### Finding the strain along [001] under uniaxial stress at which CsRbTeI6 (F-43m) reaches a target mean nearest-neighbour distance

I search for the strain along [001] under uniaxial stress that brings the mean nearest-neighbour distance of CsRbTeI6 (F-43m) to 3.1695 Å ± 0.0004 Å, calculating with LDA in CP2K 2026.2. The settings I can compute are limited to 0, +1.5, +3 and +4.5 %.

Run one, at 0 %: 3.1762 Å. My first run used the setting at one end of the range, and its result came out too high. That leaves only settings on one side, so I ran +1.5 % next, which gives 3.1723 Å. From a straight line through the last two points, the target lies at roughly +2.6 %. I use +3 % and get 3.1695 Å. This result lies within the tolerance of the target, and I stop after three runs.

I summarise all of these runs in the following table, in the order made.

```
strain (%)  mean nearest-neighbour distance (Å)
0                                        3.1762
1.5                                      3.1723
3                                        3.1695
```